Which of the crystals of space group P-4m2 that contain arsenic has the wanted transverse speed of sound?

Among 8 crystals of space group P-4m2 that contain arsenic, one with a transverse speed of sound of 2.044 km/s, within 0.070 km/s, is wanted. The calculations are done with LDA in SIESTA, candidate by candidate. The table below collects the volume per atom of the candidates, taken from earlier calculations.

```json
[
  {"candidate": "B2AsP", "volume per atom (Å³)": 12.51},
  {"candidate": "In2AsP", "volume per atom (Å³)": 26.45},
  {"candidate": "Al2AsP", "volume per atom (Å³)": 21.32},
  {"candidate": "B2SbAs", "volume per atom (Å³)": 15.65},
  {"candidate": "AlInAs2", "volume per atom (Å³)": 25.08},
  {"candidate": "In2SbAs", "volume per atom (Å³)": 30.82},
  {"candidate": "Al2BiAs", "volume per atom (Å³)": 26.82},
  {"candidate": "Ga2AsP", "volume per atom (Å³)": 21.18}
]
```

We can narrow the search with a trend seen in earlier results for crystals of space group P-4m2 that contain arsenic: those with a larger volume per atom mostly have a lower transverse speed of sound.

The search starts with Al2BiAs, which gives 2.420 km/s. That is too high. Moving to a larger volume per atom, we take In2SbAs, whose volume per atom is 30.82 Å³. Its result is 2.059 km/s. That is close enough to 2.044 km/s, and the search among the crystals is complete.